The aim of this part of the work was to locate the biaxial strain in the (0001) plane for which the density of HfSnSe2S2 (P-3m1) equals 6.085 g/cm³ within a tolerance of 0.006 g/cm³. The calculations were carried out with r2SCAN+D3(BJ) in GPAW. Since runs are possible only at -1.5, -1, -0.5 and 0 %, the answer is restricted to these values.

The search started from 0 %, which gives a value of 6.002 g/cm³.

It is known that stretching a crystal usually lowers its density. As the current result was too low, this pointed to -0.5 % as the next setting, and the run there gave 6.044 g/cm³.

The straight line defined by the last two results crosses the target at approximately -0.99 %, so the next run was made at -1 %, the nearest available setting. It yields 6.087 g/cm³.

This value lies within the tolerance, so the search was complete after three runs.

A complete record of the runs discussed above is given in the table that follows, in the order of their execution.

| strain (%) | density (g/cm³) |
|---|---|
| 0 | 6.002 |
| -0.5 | 6.044 |
| -1 | 6.087 |